Selection of crystals that contain aluminium by minimum direct gap

The aim is to identify, among 12 crystals that contain aluminium, a crystal whose minimum direct gap is 1.32 eV within 0.10 eV. Calculations with PBE in Quantum ESPRESSO are performed on one candidate at a time.

Previous calculations have established the formation energy of each candidate, and these values are summarized in the table.

| candidate | structure | formation energy (eV/atom) |
|---|---|---|
| LaAlO3 | Cm | -3.0550 |
| AlGa3In2P6 | Cm | -0.3831 |
| LuTa2AlO8 | P2 | -3.0601 |
| Al2GaIn2N5 | Cm | -0.5618 |
| ScAlN2 | Pmmn | -1.4763 |
| AlIn5P6 | P3m1 | -0.2897 |
| AlGa2TlP4 | Pm | -0.2822 |
| CaYAlO4 | I4mm | -3.1785 |
| Al4InP5 | R3m | -0.5370 |
| Y2ScAlN4 | R-3m | -1.4940 |
| AlH3S3 | P2_12_12_1 | -0.4271 |
| ScAlAs2 | P-4m2 | -0.6183 |

For crystals that contain aluminium, the minimum direct gap has been found in most cases to decrease as the formation energy increases, which informs the selection of the next candidate.

The search begins with LaAlO3, for which the calculation gives 3.58 eV.

As the result is too high, ScAlAs2 is chosen next, its formation energy of -0.6183 eV/atom being higher. It produces 1.26 eV.

Accordingly, this is the crystal sought, and no further candidates need to be examined.